At what share of Se replaced by S does the mean nearest-neighbour distance of Ga4TeSe3 (P3m1) come to 2.458 Å, within a tolerance of 0.004 Å? This is settled by calculations at the PET-OMat-S+D3(BJ) level in UPET 0.3.1. Calculations are, however, available only at 0, 33.3, 50, 83.3 and 100 %, so the answer must be drawn from these settings alone.

At 33.3 %, the calculation yields 2.470 Å. This is too high, and a single run does not show in which direction to proceed, so a second run is made at 83.3 %. It gives 2.430 Å. On a linear estimate, the target should be met at approximately 48 %. The closest setting on offer is 50 %, and there the result is 2.457 Å. The result lies within the tolerance, so no further runs are needed.

All the runs discussed in this section are collected below, in order of execution.

```
share replaced (%)  mean nearest-neighbour distance (Å)
33.3                                              2.470
83.3                                              2.430
50                                                2.457
```